The question here concerns TaNb3Bi4 (Pmm2): for what pressure is its volume per atom equal to 22.59 Å³, within 0.06 Å³? I address it with PBE, as implemented in GPAW 26.7.0. Calculations are available only at the following settings: 0, 1.5, 3 and 6 GPa.

The run at 1.5 GPa, with which I began, gives 22.88 Å³.

The value so far is too high. Since pressure lowers the volume per atom, I move to 3 GPa, which gives 22.59 Å³.

The result falls within the tolerance, and two runs were enough to reach it.